The task is to find which of 8 crystals of two elements has a shear modulus of 16 GPa, within 1 GPa. We calculate the shear modulus one candidate at a time with bond-order in LAMMPS. We already know the volume per atom of each candidate from earlier calculations, listed here.

```
candidate,volume per atom (Å³)
GaAs (wurtzite),22.71
ZnTe (wurtzite),27.41
GaAs (zinc blende),22.71
CdTe (wurtzite),34.09
CdTe (P3_121),30.47
CdSe (zinc blende),27.60
ZnTe (zinc blende),27.39
CdTe (zinc blende),34.09
```

Earlier results for crystals of two elements show that a larger volume per atom mostly goes with a lower shear modulus. This guides the choice of the next candidate. First, CdSe yields 19 GPa. Above target. Next comes CdTe (wurtzite), with a larger volume per atom (34.09 Å³), and the result is 16 GPa. This crystal fits the target of 16 GPa, and the search stops here.